**Reaching a wanted volume per atom in TaWS4 (P-6m2): a scan of the biaxial strain in the (0001) plane**

The aim is to find the biaxial strain in the (0001) plane at which the volume per atom of TaWS4 (P-6m2) reaches 17.797 Å³, within 0.030 Å³. Calculations with PBE+D3(BJ) in GPAW 26.7.0 are used to answer this. At settings other than -1, -0.5, 0, +0.5 and +1 %, no runs could be done.

At 0 %, the first calculation gives 18.081 Å³. Up to this point the value was too high. It is known that stretching a crystal usually gives it more volume, so the search moved to -1 % and obtained 17.780 Å³. This is within the tolerance, so the search ended after two runs.